# Pressure needed for the target change in volume per atom of Rh (fcc)

Goal: the pressure at which the change in volume per atom of Rh (fcc) reaches −1.564 %, within 0.200 %. Calculations with r2SCAN in VASP answer this. Only the settings 5, 10, 15 and 20 GPa are available for runs.

Run 1 at 10 GPa gives −3.199 %. Too low. One point gives no direction, so the second run is at 20 GPa, giving −5.873 %. The last two runs, joined by a straight line, point to about 3.9 GPa. The nearest setting available is 5 GPa, which gives −1.680 %. This is close enough to the target, and the search ends after three runs.